Which of the crystals that contain tin has the wanted band gap

Which of 11 crystals that contain tin has a band gap of 1.19 eV, within 0.10 eV? The band gap is calculated with r2SCAN+rVV10 in VASP 6.6.1, one candidate at a time. The structures used here come from an earlier relaxation with PBEsol.

The following table gives the known mean atomic mass for each candidate.

| candidate | structure | mean atomic mass (u) |
|---|---|---|
| BaGa2SnO6 | R32 | 49.1 |
| Ge2SnPb3C2 | Pmm2 | 113.7 |
| PdSnTe2 | P2_1/m | 120.1 |
| Si4SnC5 | I-4m2 | 29.1 |
| Ge3Sn3N8 | R3 | 49.0 |
| HfSnO4 | I4_1/amd | 60.2 |
| ZnCdSnO4 | Pmc2_1 | 51.5 |
| ZrHfSn2Se8 | C2 | 94.9 |
| Sn2SeS3 | R-3m | 68.8 |
| Si3SnO8 | C2 | 27.6 |
| Zr2SiSnO8 | Pmmm | 38.1 |

For crystals that contain tin, earlier results show that mean atomic mass and band gap mostly move in opposite directions: a higher mean atomic mass usually means a smaller band gap. The choice follows from this. The first candidate is HfSnO4, with a band gap of 3.02 eV. The result is above the target. We therefore turn to a crystal with a higher mean atomic mass, namely ZrHfSn2Se8 (94.9 u), and obtain 1.16 eV. Its value matches the target of 1.19 eV within the tolerance, and the search stops after two runs.